The biaxial strain in the (010) plane is adjusted until the mean nearest-neighbour distance of InAg2Sn (Cmmm) lies within 0.0030 Å of 3.0576 Å. Each run uses r2SCAN as implemented in VASP 6.6.1. Only the settings -2, -1, 0, +1 and +2 % are accessible in the calculations.

A first calculation is made at 0 %. It yields 3.0886 Å.

The last result was too high. The correction follows from the fact that stretching a crystal usually moves its atoms apart. The next run was made at −2 %. This gave 3.0283 Å.

Following a straight line through the two latest results, the target should lie near −1.0 %. The run is made at −1 % and yields 3.0592 Å.

This value is within the tolerance. The search ends after three runs.

The complete set of runs is given below in the order of execution.

```
strain (%)  mean nearest-neighbour distance (Å)
0                                        3.0886
−2                                       3.0283
−1                                       3.0592
```